Screening crystals of space group Imm2 by maximum zone-centre phonon frequency without LO shift

Here the task is to find, among 15 crystals of space group Imm2, a crystal with a maximum zone-centre phonon frequency without LO shift of 630 cm⁻¹, within 20 cm⁻¹. The maximum zone-centre phonon frequency without LO shift is calculated in SevenNet with SevenNet-l3i5, candidate by candidate.

The mean nearest-neighbour distance of every candidate is known from previous calculations and is collected in the following table.

```
candidate     mean nearest-neighbour distance (Å)
YScAlN3                                      2.16
YScGaN3                                      2.21
GeSb2Te2Se2                                  2.77
Zr3HfNbN5                                    2.26
Ga4InN5                                      1.99
Sn2Pb4Bi2O13                                 2.17
Ga3Bi2P                                      2.53
SrCaRu2O6                                    2.08
ZrHfTiN3                                     2.21
AlIn2SbAs2                                   2.64
Ti3SiO4                                      2.10
GaIn2As3                                     2.56
YScInN3                                      2.31
ScAl2InO6                                    1.94
MgZn2Cd2Te5                                  2.75
```

The choice of candidates rests on earlier results for crystals of space group Imm2: in these, a larger mean nearest-neighbour distance usually comes with a lower maximum zone-centre phonon frequency without LO shift.

The search starts with Ga3Bi2P, which gives 308 cm⁻¹.

Since the value is too low, Ga4InN5 is chosen next for its smaller mean nearest-neighbour distance of 1.99 Å. It yields 639 cm⁻¹.

The value matches 630 cm⁻¹ within the tolerance, so this is the crystal sought.